Screening crystals of space group Immm by formation energy

Our target is a formation energy of -0.7754 eV/atom, with a tolerance of 0.0200 eV/atom, somewhere among 9 crystals of space group Immm. We calculate the candidates one by one with r2SCAN in the unnamed code.

The table below lists the mean nearest-neighbour distance of every candidate, as known from earlier calculations.

```
candidate	mean nearest-neighbour distance (Å)
Li9SbAs2	2.6690
Li9BiSb2	2.8411
Ti3VS8	2.3506
NbPd2	2.7955
TiV3S8	2.2910
Li9Sb2As	2.6938
TiPd2	2.6754
Pd2Mo	2.7236
TaPd2	2.7712
```

Among crystals of space group Immm, a larger mean nearest-neighbour distance has mostly gone with a higher formation energy in earlier results, and the search uses this to choose the next candidate.

Our first calculation, for Pd2Mo, gives a formation energy of -0.0866 eV/atom. The target lies below this result, so the search continues with Ti3VS8, which has a smaller mean nearest-neighbour distance of 2.3506 Å. It yields -1.2770 eV/atom. That is too low, so the next candidate has a larger mean nearest-neighbour distance: TiPd2, with 2.6754 Å. It gives -0.6623 eV/atom. The linear estimate from the last two results is a mean nearest-neighbour distance of about 2.6156 Å. We take Li9SbAs2, the nearest candidate left with 2.6690 Å, and obtain -0.7651 eV/atom. This is the crystal the search was looking for.